At which share of Se replaced by S does the band gap of InSe (single layer) reach 2.098 eV, within 0.010 eV? We answer this with r2SCAN calculations in GPAW. The available runs cover 0, 25, 50, 75 and 100 %, and no other settings.

The calculation at 75 % comes out at 2.173 eV.

Too high so far. Since one run says nothing about the direction, we add a run at 50 %. It gives 2.100 eV. We are within the tolerance now, so the search stops here after two runs.